Which of 10 crystals that contain indium has an effective electron mass of 0.279 mₑ, within 0.008 mₑ? To answer this, candidates are calculated one after another using revPBE in GPAW 26.7.0. Structural relaxation was carried out separately, with PBEsol, before the present calculations were run. The minimum direct gap of each candidate is known from earlier calculations and is listed below.

| candidate | structure | minimum direct gap (eV) |
|---|---|---|
| AlGaInP3 | P3m1 | 1.26 |
| Al2GaInO6 | Cm | 3.14 |
| AlInCu2Te4 | I-4 | 0.68 |
| AlInO3 | R3c | 2.55 |
| ScInN2 | P-4m2 | 2.10 |
| Al2GaIn3N6 | Cm | 0.83 |
| Al4GaIn7N12 | P3m1 | 0.53 |
| Al4GaInN6 | Cm | 2.40 |
| AlGa4InN6 | P3m1 | 1.11 |
| Al2InN3 | Cc | 2.10 |

The choice is guided by earlier results for crystals that contain indium, in which a larger minimum direct gap usually accompanies a larger effective electron mass.

1. A first calculation, for AlGa4InN6, returns 0.173 mₑ.
2. Since the result is below the target, ScInN2 is chosen next for its larger minimum direct gap of 2.10 eV. Its result is 0.280 mₑ.

This crystal is therefore the one being looked for.